We want to find the share of Ge replaced by Si at which Ge5Sn3 (Cm) has a lattice parameter a of 15.66 Å, give or take 0.01 Å. The runs use PET-MAD-S 1.6 in UPET 0.3.1. The settings available for a run are 0, 40, 60, 80 and 100 %, and nothing in between.

At 100 %, the first calculation comes out at 15.53 Å. With the first run at the end of the range already too low, every remaining candidate lies on one side. The workflow picks 60 % and obtains 15.68 Å. The target lies between the results at 60 % and 100 %, so we try 80 %, which sits between them. It gives 15.62 Å. Between 60 % and 80 %, two adjacent settings, the result crosses 15.66 Å, but neither lands within the tolerance. The nearest result is 15.68 Å, from 60 %. Interpolating linearly between them gives an estimate of about 67 %.

The runs described above are collected below in the order they were made.

```
share replaced (%)  a (Å)
100                 15.53
60                  15.68
80                  15.62
```